The task is to pick, from 9 crystals of space group I4/mmm, the one whose c-axis thermal expansion coefficient at 300 K is 12.74 ×10⁻⁶/K within 0.30 ×10⁻⁶/K. We work through the candidates one by one, using PBEsol in VASP. The following table collects the bulk modulus of each candidate from earlier calculations.

```
candidate	bulk modulus (GPa)
TiMo2	210
Sr2Bi	27
ZrAu2	168
Sc3AlN4	219
LuAu2	127
Sc3InN4	203
HfPd2	181
Sc3GaN4	211
MoGe2	180
```

Earlier results for crystals of space group I4/mmm show that those with a higher bulk modulus mostly have a smaller c-axis thermal expansion coefficient at 300 K. We can use this to guide our choice.

First up is Sc3AlN4, for which we obtain 4.79 ×10⁻⁶/K.

We are below the target, so we go to Sr2Bi, whose bulk modulus of 27 GPa is lower. This gives 12.85 ×10⁻⁶/K.

This crystal matches the target closely enough, and the search is complete.